Screening crystals that contain potassium for a given band gap

Among 9 crystals that contain potassium, a crystal is sought whose band gap is 1.005 eV ± 0.200 eV. Candidates are calculated one by one with PBE+D3 in Quantum ESPRESSO 7.5. For every candidate the mean atomic mass is available in advance:

```
candidate,mean atomic mass (u)
K2ZnHgAs2 (P-6m2),82
K2ZnPbAs2 (P-6m2),83
K2CaC2O6 (R-3m),22
KS (P-62m),36
KH (rock salt),20
KZnCO3F (P-6m2),26
K2AuP (Cmcm),77
KCl (rock salt),37
CsKAgSbCl6 (F-43m),61
```

Earlier results for crystals that contain potassium show that those with a higher mean atomic mass mostly have a smaller band gap. This guides the choice of the next candidate. K2CaC2O6 is calculated first. Its band gap is 4.485 eV. The result exceeds the target. The next candidate has a higher mean atomic mass: K2AuP (77 u), giving 0.912 eV. This is the crystal sought. The search is complete after two runs.